**A worked search: formation energy across crystals that contain germanium**

Our question: which of 9 crystals that contain germanium has a formation energy of -0.3908 eV/atom, within 0.0700 eV/atom? We calculate the formation energy for one candidate at a time, with HSE06 in VASP.

Before we start, here is the mean nearest-neighbour distance of each candidate, taken from earlier calculations.

```
candidate   structure  mean nearest-neighbour distance (Å)
BaGe2PbO6       Fm-3m                                 2.09
MgGeP2          I-42d                                 2.38
MgGeBi2         I-42d                                 2.78
Ga2CdGeAs4      I-42m                                 2.47
MgGeSb2         I-42d                                 2.69
GeCO4             I-4                                 1.44
MgGeAs2         I-42d                                 2.48
SiGeO4          F-43m                                 1.62
ZnCu2GeS4        Ama2                                 2.26
```

We can use a trend seen in crystals that contain germanium. Those with a larger mean nearest-neighbour distance mostly have a higher formation energy. The first candidate is BaGe2PbO6. Its formation energy comes out at -1.7689 eV/atom. To bring the value up, the next candidate has a larger mean nearest-neighbour distance: MgGeBi2 (2.78 Å). The result is 0.0357 eV/atom. From a straight line through the last two results, we expect the target near a mean nearest-neighbour distance of 2.62 Å. Among those left, MgGeSb2 is nearest, with 2.69 Å. There we get -0.1332 eV/atom. A linear estimate gives a mean nearest-neighbour distance of about 2.55 Å. We choose MgGeAs2, whose mean nearest-neighbour distance of 2.48 Å is the closest remaining. The calculation gives -0.3590 eV/atom. This crystal is the one we were looking for.